Aim: a crystal among 10 crystals that contain gallium with a formation energy of -0.648 eV/atom, within 0.030 eV/atom. Method: LDA in CP2K 2026.2, one candidate at a time.

Known beforehand is the mean atomic mass of each candidate, as listed here:

| candidate | structure | mean atomic mass (u) |
|---|---|---|
| ZnGaCu | Pmmm | 66.22 |
| ZrGa | Pnma | 80.47 |
| AlGaPN | P222_1 | 35.42 |
| GaInBiAs | Pmm2 | 117.11 |
| MgAlGa3CdO8 | R3m | 35.78 |
| Ga4SbAsP2 | P-42m | 67.19 |
| GaIn4BAs3P3 | Cm | 71.46 |
| GaIn3Te4 | I-42m | 115.57 |
| AlGaIn2P4 | R3m | 56.28 |
| GaSbAs2 | Cm | 85.33 |

Earlier results for crystals that contain gallium show that those with a higher mean atomic mass mostly have a higher formation energy. I use this to guide the choice of the next candidate. For the first candidate, ZnGaCu, the result is -0.001 eV/atom. The value is above the target. I move to AlGaPN, whose mean atomic mass is lower (35.42 u), and obtain -0.647 eV/atom. This crystal is the one I was looking for, so the search ends here.